**A crystal with a chosen minimum direct gap among crystals that contain sulfur**

The question was which of 12 crystals that contain sulfur comes to a minimum direct gap of 0.50 eV, within 0.10 eV. I calculated the minimum direct gap one candidate at a time with rSCAN in VASP. I should add that the structures used here had already been relaxed with PBEsol.

Below is a table of the candidates with their mean atomic mass, known in advance.

```
candidate           mean atomic mass (u)
TlBiS2 (R-3m)                        119
Y8Te3SO8 (P4/mmm)                     63
Mg4TeS3 (P3m1)                        40
K3NaS2O8 (P-3m1)                      24
Y2SO2 (P-3m1)                         48
HfTiPb2S6 (Amm2)                      83
FeAsS (P2_1/c)                        54
LiGa2AgS4 (I-42m)                     48
AgBi2S3Br (P2_1/m)                   100
TiSnS2O2 (Cmmm)                       44
MgS (wurtzite)                        28
Hf4SeS7 (R3m)                         85
```

The choice was guided by earlier results for crystals that contain sulfur, where those with a higher mean atomic mass mostly have a smaller minimum direct gap.

The search began with Y8Te3SO8, at 2.10 eV. This was too high, which called for a higher mean atomic mass. I chose Hf4SeS7 at 85 u, and the result was 0.71 eV. Since the result was above the target, I moved to AgBi2S3Br, with a higher mean atomic mass of 100 u, and got 1.56 eV. Contrary to the rule of thumb, AgBi2S3Br took the value further from the target, which shows that the mean atomic mass does not decide everything. The search went on nonetheless. Being too high, the result pointed to a crystal with a higher mean atomic mass. That was TlBiS2, at 119 u, with a result of 0.44 eV. This is therefore the crystal the search was meant to find, reached after four runs.